Among 15 crystals with the Heusler structure, we seek one whose longitudinal speed of sound equals 2.96 km/s within 0.10 km/s, evaluating the candidates one after another with LDA in SIESTA 5.4.2. The volume per atom of each candidate is known from earlier calculations and is listed in the following table.

\begin{tabular}{lr}
\hline
candidate & volume per atom (Å³) \\
\hline
CsNa2Bi & 31.716 \\
LiIn2Rh & 16.266 \\
TiAlCu2 & 12.822 \\
Al2CoCu & 11.691 \\
Li2InPb & 19.372 \\
LiAlAg2 & 14.757 \\
NaLi2Pb & 19.928 \\
LiAlAu2 & 14.488 \\
LiGa2Co & 11.781 \\
Ga2RhRu & 13.147 \\
CsNa2Sb & 30.255 \\
LiSc2Co & 15.227 \\
MgNi2Sn & 13.740 \\
Hf2CoPd & 15.883 \\
AlRu2Mo & 13.697 \\
\hline
\end{tabular}

The choice of candidates was guided by earlier results for crystals with the Heusler structure, in which a larger volume per atom mostly came with a lower longitudinal speed of sound. We begin with CsNa2Bi, which gives 2.62 km/s. To raise the result, we choose a crystal with a smaller volume per atom, CsNa2Sb at 30.255 Å³, which gives 2.99 km/s. Its value matches the target of 2.96 km/s within the tolerance, so this crystal is the one the search was looking for.